# Which biaxial strain in the (0001) plane gives the wanted volume per atom for MgZnSe2 (P3m1)

I want the biaxial strain in the (0001) plane at which the volume per atom of MgZnSe2 (P3m1) reaches 24.7 Å³, within 0.1 Å³. I calculate it with vdW-DF-cx in SIESTA. The available settings are -1.6, -0.8, 0, +0.8 and +1.6 %, and nothing in between.

I begin with 0 % and get 25.2 Å³. So far the result is too high. I know that stretching a crystal usually gives it more volume. That points to −1.6 %, and there I got 24.7 Å³. That is within the tolerance, so I stop here.